# Finding the share of Pb replaced by Zn at which PbS (rock salt) reaches a target density

At what share of Pb replaced by Zn is the density of PbS (rock salt) 6.92 g/cm³, to within 0.10 g/cm³? We find out with PBEsol calculations in Quantum ESPRESSO 7.5. Runs are possible only at 0, 25, 50, 75 and 100 %.

At 25 %, the first result is 7.20 g/cm³. The value lies above the target, and a single point gives no direction. We therefore try 75 % and get 6.02 g/cm³.

With the target between the values at 25 % and 75 %, the next setting is 50 %, between the two. It yields 6.62 g/cm³. 25 % and 50 % sit next to each other in the list of settings. Their results enclose 6.92 g/cm³, but each misses it by more than the tolerance. The search stops here with 25 % as the closest, at 7.20 g/cm³. A straight line between the two points crosses the target near 37 %.